The search described below seeks the biaxial strain in the (100) plane at which Co3Ni2Si10 (Immm) has a volume per atom of 12.47 Å³, within 0.02 Å³, with every run done with PBE in Quantum ESPRESSO. Runs are available at -3, -2, -1 and 0 % and at no other settings, which means the setting in question can only be one of these.

At 0 %, the first value obtained is 12.95 Å³. It is known that stretching a crystal usually gives it more volume. With the current value too high, this pointed the search toward −1 %, and the run there gave 12.79 Å³. Drawing a straight line through the two most recent points puts the target at roughly −3.0 %, and the run at −3 %, the nearest available setting, yields 12.47 Å³. That is close enough to 12.47 Å³ to fall within the tolerance, and no further runs were needed.